Sought here is the pressure at which SnSb2Te4 (R-3m) attains a mean nearest-neighbour distance of 3.04 Å, within 0.01 Å, as calculated with rev-vdW-DF2 in VASP. For this search, the permitted settings are 0, 1.5, 3, 4.5 and 6 GPa and no others.

At 0 GPa, the first run gives 3.09 Å. So far the value is too high. Since pressure usually brings the atoms closer together, the next setting lies on the side that corrects this, and 1.5 GPa gives 3.06 Å. According to a straight line through the last two runs, about 2.5 GPa should meet the target. The run at 3 GPa, the closest setting, gives 3.04 Å. The target of 3.04 Å is met within the tolerance, and no further runs are needed.